Finding the biaxial strain in the (001) plane that gives Cu2SnS3 (Cc) a chosen in-plane stress

The question here is at which biaxial strain in the (001) plane the in-plane stress of Cu2SnS3 (Cc) comes to -3.0 GPa, to within 0.3 GPa. Calculations with PBEsol in VASP 6.6.1 are used to find it. Only the following settings can be computed: -2, -1, +1 and +2 %.

A first run at +1 % gives a value of 1.4 GPa. We know that more stretching needs more tensile stress. With the current value too high, this points to -1 % as the next setting, and the run there gives -1.4 GPa. If we draw a straight line through the last two results, it meets the target near -2.1 %. We therefore run at -2 %, the closest available setting, and obtain -2.9 GPa. Since this falls within the tolerance, the search ends after three runs.